This page records a search among 13 crystals that contain indium for a density of 3.139 g/cm³, within 0.200 g/cm³. Each candidate is calculated in turn with PBEsol in the unnamed code.

Known values of mean atomic mass for all candidates are given in the following table.

| candidate | structure | mean atomic mass (u) |
|---|---|---|
| InCuSn | Amm2 | 99.0 |
| AlGaInP3 | Cm | 50.7 |
| In4B2AsP5 | Cm | 59.2 |
| BaCaInRuO6 | F-43m | 48.9 |
| LaIn | CsCl type | 126.9 |
| InAlN2 | P-4m2 | 42.5 |
| ScIn2Cu3O6 | C2/m | 46.8 |
| Sc4InBP6 | P3m1 | 40.9 |
| In2Ni3S2 | R-3m | 67.1 |
| Al2InBi2As | Cm | 110.3 |
| ScInO3 | R-3 | 41.6 |
| ScInN2 | P4/nmm | 46.9 |
| In2Ru | P4/mmm | 110.2 |

The candidates were chosen with the help of a trend seen in earlier results for crystals that contain indium: where the mean atomic mass is higher, the density is mostly higher as well.

A first calculation for ScIn2Cu3O6 yields 5.831 g/cm³. The value lies above the target, and a candidate with a lower mean atomic mass is taken: Sc4InBP6 (40.9 u), which gives 3.153 g/cm³. Since the result lies within the tolerance of the target, the search among the crystals is ended here, after two runs.